Setting the mean nearest-neighbour distance of LuH2 (fluorite) by varying the pressure

We determine the pressure at which LuH2 (fluorite) has a mean nearest-neighbour distance of 2.14 Å. The tolerance is 0.01 Å. Calculations use MACE-MPA-0 as implemented in MACE 0.3.16. Calculations are available only at 0, 2, 4 and 8 GPa.

The first run, at 2 GPa, gives 2.16 Å.

The current result is too high. It is known that pressure usually brings the atoms closer together. This points to 8 GPa, which yields 2.12 Å.

A straight line through the last two runs reaches the target near 5.0 GPa. The nearest available setting is 4 GPa. It gives 2.14 Å.

The target, 2.14 Å, is thus met within the tolerance. In total the search took three runs.